Using LDA in the unnamed plane-wave code, I look for the uniaxial strain along z at which BP (zinc blende) reaches a shortest interatomic distance of 1.925 Å, within 0.001 Å. Runs are available at -3, -2.5, -2, -1.5 and 0 % and at no other settings.

The first run, at 0 %, gives 1.944 Å.

The value so far is too high. Since stretching a crystal usually moves its atoms apart, I moved to −1.5 %, which gives 1.935 Å.

Fitting a straight line to the last two runs, I expect the target near −3.17 %. The run at −3 %, the nearest option, gives 1.925 Å.

This meets the target within the tolerance, which ends the search after three runs.